I wanted to know at which pressure the longitudinal speed of sound of SiC (zinc blende) would come to 12.244 km/s, within 0.010 km/s. This was worked out with PBEsol calculations in VASP. We were able to run the calculations at 0, 2, 4 and 8 GPa and at no other settings.

The first setting tried was 0 GPa, and the result was 12.097 km/s. Since the first run had been at the end of the available settings and its value was too low, the remaining candidates all lay on one side. Running 2 GPa next gave 12.171 km/s. A linear estimate from the last two runs put the target at about 4.0 GPa. The closest setting available was 4 GPa, and the run there gave 12.241 km/s. This was within the tolerance of the target, so the search ended.